For 15 crystals that contain chlorine, the aim is to find one with a volume per atom of 37.84 Å³ (tolerance 1.00 Å³). The volume per atom was obtained one candidate at a time, using PBE in VASP.

The mean atomic mass is already known for every candidate and is listed below.

\begin{tabular}{lr}
\hline
candidate & mean atomic mass (u) \\
\hline
Cs4PbCl6 (R-3c) & 86.5 \\
CaCl2 (Pnnm) & 37.0 \\
KNaLi2I2Cl2 (R3m) & 50.1 \\
Cs2Pb2I3Cl3 (P-4m2) & 116.7 \\
RbAgCl2 (P-3m1) & 66.1 \\
Li2ZnCl4 (spinel) & 31.6 \\
Cu5AuCl6 (R3) & 60.6 \\
CdHg3Sb4S8Cl4 (Pm) & 80.0 \\
CsCl (CsCl type) & 84.2 \\
Sr2Sn2As3Cl3 (Cm) & 74.4 \\
Cs2Pb2I3Cl3 (Pmm2) & 116.7 \\
Cu2BrCl (P3m1) & 60.6 \\
ZnCl2 (rutile) & 45.4 \\
NdClO (Cmme) & 65.2 \\
Na3VP2Cl2 (Fmm2) & 31.6 \\
\hline
\end{tabular}

Earlier results for crystals that contain chlorine indicate that those with a higher mean atomic mass mostly have a larger volume per atom, and the choice was guided by this. The first candidate is Cu5AuCl6, for which a volume per atom of 20.92 Å³ is obtained. The value is too low. A candidate with a higher mean atomic mass, Cs2Pb2I3Cl3 (P-4m2) at 116.7 u, was calculated next and yields 45.50 Å³. Too high a value is obtained, so the search moves to a lower mean atomic mass. Cs4PbCl6, at 86.5 u, gives 40.12 Å³. Taking the last two results as a straight line, the target corresponds to a mean atomic mass of roughly 73.7 u. Sr2Sn2As3Cl3 (74.4 u) is the nearest remaining candidate, and 29.35 Å³ is obtained for it. From a straight line through the two most recent results, a mean atomic mass of about 83.9 u is expected to meet the target. CsCl, with 84.2 u, is nearest among those left and yields 37.21 Å³. With the target of 37.84 Å³ matched within tolerance, the search ends at this crystal after five runs.